**Crystals of four elements and their minimum direct gaps: finding the one we needed**

We had 12 crystals of four elements and wanted one with a minimum direct gap of 1.469 eV, give or take 0.100 eV. Each candidate took its own PBEsol calculation in Quantum ESPRESSO 7.5, one after the other. Earlier calculations had already given us the volume per atom of all the candidates. They are listed here.

```
candidate   structure  volume per atom (Å³)
Y2AlInN4         P3m1                  15.4
Y6ScInN8         R-3m                  13.7
CaMg2BiP         P3m1                  25.1
ZnBeTeSe          R3m                  22.2
Mg2ZrTiO6          R3                  10.8
MgZnSiO4         Imma                   9.6
BaAuSF         P4/nmm                  20.2
TaNbIn2O8          P2                  12.0
KLaHf2O6       P4/mmm                  13.6
KScTi2O6        I-42m                  10.8
Cd2SiSnP4         I-4                  22.9
TaCu3Se2S2       Cmm2                  20.8
```

Among crystals of four elements, earlier results showed a larger volume per atom mostly going with a smaller minimum direct gap, and that guided which candidate we picked.

We started with TaNbIn2O8, which gave 3.585 eV. The value was too high. Next came TaCu3Se2S2, a crystal with a larger volume per atom (20.8 Å³), and it gave 2.082 eV. Joining the last two results with a straight line, we put the target at a volume per atom of roughly 24.4 Å³. We took CaMg2BiP, the closest one left at 25.1 Å³, and got 0.610 eV. We drew a straight line through the last two points, which hit the target at a volume per atom of about 22.6 Å³. The closest remaining candidate was Cd2SiSnP4 (22.9 Å³), and it came out at 1.147 eV. Going by a straight line through the two latest results, we wanted a volume per atom near 21.6 Å³. That pointed to ZnBeTeSe, with 22.2 Å³, which gave 1.418 eV. That matched the target of 1.469 eV, and the search ended after five runs.